The share of Se replaced by S is adjusted until the bulk modulus of Se (Pm-3m) lies within 0.6 GPa of 72.5 GPa. Each run uses rev-vdW-DF2 as implemented in CP2K. Runs could be carried out at 0, 25, 50, 75 and 100 % and at no other setting.

At 25 %, the result is 75.7 GPa. The result lies above the target. To find the direction, a second run follows at 75 %, giving 82.4 GPa.

A straight line through the last two runs reaches the target at about 1 %. The nearest available setting is 0 %, which gives 72.4 GPa. This result lies within the tolerance, so the search ends here.